# Dependence of the lattice thermal conductivity at 300 K of NaScO2 (R-3m) on biaxial strain in the (0001) plane

For NaScO2 (R-3m), the biaxial strain in the (0001) plane is sought that gives a lattice thermal conductivity at 300 K of 7.15 W/(m K) to within 0.20 W/(m K). Each setting is evaluated with PET-OMat-S in UPET 0.3.1. Runs can be carried out at -1, 0, +1 and +2 %, and at no other settings.

At 0 %, the initial calculation yields 9.73 W/(m K). With the result above the target and no direction yet known, a second run at +2 % is needed. It gives 7.16 W/(m K). With this value inside the tolerance, no further runs are needed.